At what share of S replaced by Se does the volume per atom of AgGaS2 (I-42d) reach 23.19 Å³, within 0.20 Å³? Calculations with PET-MAD-S 1.6 in UPET 0.3.1 answer this. We may pick from 0, 25, 50, 75 and 100 %. No other setting can be run.

The search begins at 75 %, with a result of 23.85 Å³. The result is too high. One run says nothing about direction. So 50 % is tried. The result is 23.08 Å³. Close enough. The target of 23.19 Å³ is reached, and the search ends after two runs.